Films that contain mercury screened for a given electron affinity

We searched 12 films that contain mercury for one with an electron affinity of 3.958 eV, within 0.030 eV, calculating the electron affinity of each candidate in turn with PBEsol in VASP 6.6.1.

We started from the band gap of the candidates, which earlier calculations had already provided, as given below.

```
candidate,crystal structure,film,band gap (eV)
MgCd2HgSe4(010),Cm,4.3 Å,1.90
HgPb3Te3Se(010),Amm2,18.2 Å,0.45
Hg3SeS2(100),I-4m2,8.4 Å,0.62
ZnHgSeS(11-20),R3m,4.1 Å,1.73
CdHg4Te5(100),I-4m2,9.2 Å,0.69
CdHgS2(11-20),P3m1,6.2 Å,1.66
ZnHg2Te2Se(100),Imm2,8.8 Å,0.68
Cd3HgTe4(010),Cm,6.9 Å,1.61
MgZnHgTe3(100),Imm2,4.5 Å,1.72
ZnHg4Se5(11-20),R3m,8.5 Å,0.72
Zn3Hg2Te5(100),I-4m2,6.6 Å,0.97
Ga10Hg5Se6S4(010),–,"9 Å, S at the surface",0.92
```

Previous results for films that contain mercury pointed to a smaller electron affinity in those with a larger band gap, and this served as the guide for the search. The calculation for the first candidate, Ga10Hg5Se6S4(010), gave 4.188 eV. That was too high, so a crystal with a larger band gap came next: Cd3HgTe4(010), whose band gap was 1.61 eV. It gave 3.789 eV. Since the value was too low, the next candidate had a smaller band gap. This was Zn3Hg2Te5(100), with a band gap of 0.97 eV, and it gave 3.945 eV. This crystal met the requirement, and no further candidates were checked.